We have 9 films that contain indium. We want one with an ionisation energy of 4.490 eV, give or take 0.050 eV. Each candidate is calculated separately with WC in PySCF. The crystal structures were relaxed before these calculations. This was done with another method, PBE. Here is a table of the band gap for all candidates. The values come from earlier calculations.

```json
[
  {"candidate": "In2S3(10-11)", "crystal structure": "R-3c", "film": "8.2 Å", "band gap (eV)": 1.4},
  {"candidate": "InSb(10-10)", "crystal structure": "wurtzite", "film": "16.2 Å", "band gap (eV)": 0.3},
  {"candidate": "InP(110)", "crystal structure": "–", "film": "13 Å, P at the surface", "band gap (eV)": 0.9},
  {"candidate": "AlInP2(11-20)", "crystal structure": "R3m", "film": "6.1 Å", "band gap (eV)": 0.6},
  {"candidate": "InAs(110)", "crystal structure": "zinc blende", "film": "6.6 Å", "band gap (eV)": 0.5},
  {"candidate": "AlInSbP(11-20)", "crystal structure": "P3m1", "film": "6.4 Å", "band gap (eV)": 0.3},
  {"candidate": "InBP2(11-20)", "crystal structure": "P3m1", "film": "3.7 Å", "band gap (eV)": 0.9},
  {"candidate": "In3SbP2(110)", "crystal structure": "–", "film": "13 Å, Sb at the surface", "band gap (eV)": 0.3},
  {"candidate": "Al2In2SbP3(11-20)", "crystal structure": "–", "film": "8 Å, Sb at the surface", "band gap (eV)": 1.3}
]
```

The band gap is a good guide here. For films that contain indium, earlier results show that a larger band gap mostly means a higher ionisation energy. We choose candidates with this in mind. We start with InAs(110). The calculation gives 4.949 eV. The value lies above the target. The next candidate should have a smaller band gap. InSb(10-10) has 0.3 eV, and it gives 4.455 eV. This crystal fits. The search is over.